# Picking one of the crystals of space group Pnma by its mean nearest-neighbour distance

The task was to find a crystal with a mean nearest-neighbour distance of 2.783 Å, within 0.050 Å, among 15 crystals of space group Pnma. Calculations used PBEsol in GPAW, one crystal after another. The mean atomic mass did not need calculating. It was known for all candidates, as follows.

| candidate | mean atomic mass (u) |
|---|---|
| ZrSi | 60 |
| CrCoO4 | 29 |
| CsPbCl3 | 89 |
| AuSn | 158 |
| IrSi | 110 |
| RhGe | 88 |
| YCu | 76 |
| Nb2C | 66 |
| TiO2 | 27 |
| Ba5P4 | 90 |
| CaF2 | 26 |
| Na2ZnBr4 | 62 |
| MgTiO3 | 24 |
| Mg2Ge | 40 |
| Mg2SiO4 | 20 |

Among crystals of space group Pnma, a higher mean atomic mass had mostly gone with a larger mean nearest-neighbour distance in earlier results. We used this to choose.

The first candidate was Na2ZnBr4. Its mean nearest-neighbour distance came out as 2.552 Å.

The result was below the target. We chose RhGe, whose mean atomic mass was higher at 88 u. It gave 2.465 Å.

This time the rule of thumb failed. RhGe was further from the target. So mean atomic mass was not all that counted, and we continued. To raise the value, the next candidate is IrSi, with a higher mean atomic mass of 110 u. It gives 2.413 Å.

IrSi did not follow the rule. Its result moved away from the target. Mean atomic mass alone did not decide the outcome. We continued. Since the value is too low, AuSn follows, its mean atomic mass being higher at 158 u. It yields 2.791 Å.

That result lay within the tolerance. This was the crystal looked for, found after four runs.